### Selecting from crystals of three elements a crystal of given longitudinal speed of sound

The task is to find one of 14 crystals of three elements whose longitudinal speed of sound is 6.439 km/s, within 0.200 km/s. The longitudinal speed of sound is obtained from calculations with PET-OMat-S in UPET, made for a single candidate at a time.

Earlier calculations provide the volume per atom for every candidate, as collected below.

```
candidate,volume per atom (Å³)
TaNb4P5 (C2/m),16.6
Mg2HgAs2 (P3m1),22.4
Mg3Cu3Bi4 (P-43m),27.6
ZrNb3N4 (R-3m),11.3
CaLiBi (P4/nmm),26.9
IrMoO5 (Amm2),13.4
HfTi2C3 (Immm),11.0
Na6MnCl8 (Fm-3m),24.2
Ni4RuSi10 (Immm),13.7
NiAgRu2 (I4/mmm),13.9
Co2IN (P3m1),15.2
MgZnO2 (P4/nmm),9.9
MnFeB8 (C2/m),7.3
Pd3PtS4 (Fmmm),19.2
```

Earlier results for crystals of three elements show that those with a larger volume per atom mostly have a lower longitudinal speed of sound. This guides the choice among the candidates.

The search starts with Mg3Cu3Bi4, and the result is 2.605 km/s. Being too low, this points towards a smaller volume per atom. The candidate TaNb4P5, with a volume per atom of 16.6 Å³, gives 5.659 km/s. Joining the last two results by a straight line suggests a volume per atom of about 13.8 Å³ for the target. Among the crystals not yet calculated, NiAgRu2, with 13.9 Å³, lies nearest, and its result is 5.104 km/s. That NiAgRu2 moves the result away from the target runs against the rule of thumb and indicates that more than the volume per atom is involved. The search continues from here. To raise the result, a crystal with a smaller volume per atom is chosen, namely MgZnO2 at 9.9 Å³, and it yields 7.254 km/s. A straight line through the last two results puts the target at a volume per atom of about 11.4 Å³. Of the candidates left, ZrNb3N4 comes nearest, with 11.3 Å³, and it gives 7.013 km/s. This is too high, so a crystal with a larger volume per atom comes next: IrMoO5, whose volume per atom is 13.4 Å³. It gives 6.611 km/s. This meets the target 6.439 km/s within the tolerance, and the search among the crystals concludes after six runs.